A target transverse speed of sound among crystals that contain tantalum

Which of 11 crystals that contain tantalum has a transverse speed of sound of 2.0 km/s, within 0.1 km/s? The transverse speed of sound is calculated with PET-OMAD-S in UPET, one candidate at a time.

For each candidate, the mean nearest-neighbour distance is already known from previous calculations. The table lists these values.

```
candidate	mean nearest-neighbour distance (Å)
TaNbTe5 (Pm)	2.68
Ta2Nb (CdI2 type)	2.80
TaW2Si6 (Fmmm)	2.62
TaNbN (P3m1)	2.16
TaWMo2 (P2/m)	2.73
Ti7TaSi8 (Pmmm)	2.60
Sc3Ta3AlGaN2 (Amm2)	2.28
TaNbWP3 (Cm)	2.47
HfTa2MoC4 (Pmm2)	2.20
Li2TaAsO6 (R-3)	1.89
TaW (Fd-3m)	2.78
```

The search relies on a trend seen in earlier results for crystals that contain tantalum. Those with a larger mean nearest-neighbour distance mostly have a lower transverse speed of sound.

First comes TaWMo2, with a transverse speed of sound of 2.5 km/s. The result is above the target. A crystal with a larger mean nearest-neighbour distance is next, Ta2Nb at 2.80 Å, and it gives 1.5 km/s. By a linear estimate from the last two results, the target lies near a mean nearest-neighbour distance of 2.76 Å. The closest candidate left is TaW (2.78 Å). It gives 1.9 km/s. The result meets the target value 2.0 km/s. This crystal is the one sought, found after three runs.